Which of 12 crystals of space group P4/mmm has a formation energy of −0.427 eV/atom, within 0.100 eV/atom? Calculations in the unnamed plane-wave code with r2SCAN answer this, one candidate after another. The table below gives the mean nearest-neighbour distance for each candidate. These values come from earlier calculations.

```json
[
  {"candidate": "ZrTaGe2", "mean nearest-neighbour distance (Å)": 2.6606},
  {"candidate": "BaHf2PbO6", "mean nearest-neighbour distance (Å)": 2.2493},
  {"candidate": "KSrHf2O6", "mean nearest-neighbour distance (Å)": 2.2327},
  {"candidate": "BaZr2PbO6", "mean nearest-neighbour distance (Å)": 2.2590},
  {"candidate": "Ca2GaSbO6", "mean nearest-neighbour distance (Å)": 2.0558},
  {"candidate": "SrSc2TiO6", "mean nearest-neighbour distance (Å)": 2.1246},
  {"candidate": "Ta2WMo3", "mean nearest-neighbour distance (Å)": 2.7581},
  {"candidate": "BaTi2PbO6", "mean nearest-neighbour distance (Å)": 2.1383},
  {"candidate": "HfZn2Ge", "mean nearest-neighbour distance (Å)": 2.7827},
  {"candidate": "PtRhIr2", "mean nearest-neighbour distance (Å)": 2.6393},
  {"candidate": "Nb3In", "mean nearest-neighbour distance (Å)": 2.8729},
  {"candidate": "AuPd2Sn", "mean nearest-neighbour distance (Å)": 2.8116}
]
```

We use a rule from earlier results for crystals of space group P4/mmm. In these crystals, the formation energy mostly rises with the mean nearest-neighbour distance. So a larger mean nearest-neighbour distance points to a higher formation energy.

The first crystal tried is BaZr2PbO6. The result is −3.129 eV/atom. The value lies below the target. So the next candidate should have a larger mean nearest-neighbour distance. We take AuPd2Sn, whose mean nearest-neighbour distance is 2.8116 Å. The result is −0.328 eV/atom. The value meets the target of −0.427 eV/atom. The search ends with this crystal.